In this exercise, the band gap of 14 crystals that contain caesium is calculated one at a time with LDA in the unnamed code until one comes within 0.30 eV of 3.06 eV. Known in advance is the mean atomic mass of each candidate, as listed here:

| candidate | mean atomic mass (u) |
|---|---|
| CsPbCl3 (R-3m) | 89.29 |
| CsSnBr3 (cubic perovskite) | 98.27 |
| CsPb2Cl5 (I4/mcm) | 90.57 |
| CsH (Pm-3m) | 66.96 |
| Cs2HfI6 (Fm-3m) | 133.97 |
| CsSnI3 (cubic perovskite) | 126.46 |
| Cs2GeF6 (Fm-3m) | 50.27 |
| CsCl (rock salt) | 84.18 |
| CsBr (CsCl type) | 106.41 |
| CsCdF3 (cubic perovskite) | 60.46 |
| CsCl (CsCl type) | 84.18 |
| CsCaF3 (cubic perovskite) | 46.00 |
| CsH (zinc blende) | 66.96 |
| CsGeBr3 (cubic perovskite) | 89.05 |

The choice is guided by earlier results for crystals that contain caesium, where a smaller band gap is mostly found together with a higher mean atomic mass. Starting with CsH (zinc blende), the result is 2.43 eV. Since the result is too low, we pick a crystal with a lower mean atomic mass, namely CsCdF3 (60.46 u), and get 3.21 eV. This crystal matches the target of 3.06 eV within the tolerance, so it is the one we were looking for.